Finding the biaxial strain in the (0001) plane at which Ta2Nb2MoC5 (R-3m) reaches a wanted volume per atom

Problem: at which biaxial strain in the (0001) plane does the volume per atom of Ta2Nb2MoC5 (R-3m) reach 11.258 Å³, within 0.020 Å³? I answer this with PET-MAD-S 1.6 calculations in UPET. I can only carry out calculations at 0, +1, +2 and +3 % and at no other setting.

I start at 0 %, which gives 11.051 Å³. With the value too low, I use the fact that stretching a crystal usually gives it more volume and pick +2 % next. This gives 11.264 Å³. I am now within the tolerance of the target and stop after two runs.